We look for a bulk modulus of 36 GPa, within 2 GPa, among 10 crystals that contain sulfur. Each candidate gets its own rVV10 calculation in the unnamed plane-wave code. Below are the candidates with their formation energy, taken from earlier calculations.

```
candidate          formation energy (eV/atom)
ZrTiSe5S (Pm)                          -0.943
Ga4Se3S (Cm)                           -0.601
Zn5HgS6 (P1)                           -0.636
Cu2C2SN2O (Pm)                         -0.104
H2C9S2Br2N2 (P-1)                       0.042
HfSnSeS3 (P3m1)                        -0.990
Sc2Ge2S5 (P-3m1)                       -1.277
CdSnS2 (P4/mmm)                        -0.595
Nb2S3O (Pm)                            -1.463
Ge4TeSe2S (Pm)                         -0.238
```

Earlier work on crystals that contain sulfur links formation energy to bulk modulus. A higher formation energy mostly comes with a lower bulk modulus. The choice of candidates follows this.

For the first candidate, Sc2Ge2S5, the bulk modulus is 46 GPa. The result is above the target, so we pick a crystal with a higher formation energy. This is HfSnSeS3, with -0.990 eV/atom. It yields 37 GPa. Its result meets the target of 36 GPa. This crystal is the answer.